The task is to find, among 13 crystals of four elements, one with an effective electron mass of 0.14 mₑ, within 0.02 mₑ. Candidates are calculated one after another with PBEsol in Quantum ESPRESSO.

For each candidate, the band gap is available from earlier calculations:

| candidate | structure | band gap (eV) |
|---|---|---|
| Al3Ga2InP6 | Cm | 1.4 |
| Al2BSbP2 | P3m1 | 0.7 |
| LiGeBO4 | I-4 | 4.6 |
| ZnAlGaO4 | R3m | 1.9 |
| MgZn2CdSe4 | Pm | 1.1 |
| YAl2Cu3O6 | C2/m | 2.0 |
| AlGa3In2N6 | P31m | 1.2 |
| Al3As2PO12 | C2 | 4.1 |
| AlGa9In2N12 | Cm | 1.5 |
| Y2GaInO6 | R3 | 2.8 |
| Al2InBN4 | P-42m | 2.0 |
| Sr2MgSO6 | Fm-3m | 2.3 |
| Zr3HfPb4O12 | I4mm | 2.1 |

We can use a trend from earlier results for crystals of four elements: those with a larger band gap mostly show a larger effective electron mass.

Starting with ZnAlGaO4, we obtain 0.27 mₑ. Because the last result is too high, the next choice is MgZn2CdSe4, a crystal with a smaller band gap (1.1 eV). It gives 0.10 mₑ. From a straight line through the two most recent results, the target corresponds to a band gap of about 1.3 eV. The closest remaining crystal is Al3Ga2InP6 (1.4 eV), with a result of 0.39 mₑ. We next take AlGa3In2N6, whose band gap of 1.2 eV is closest to the linear estimate of 1.1 eV from the last two results. It gives 0.14 mₑ. This matches the target of 0.14 mₑ within the tolerance, so this crystal is the one we were looking for, found after four runs.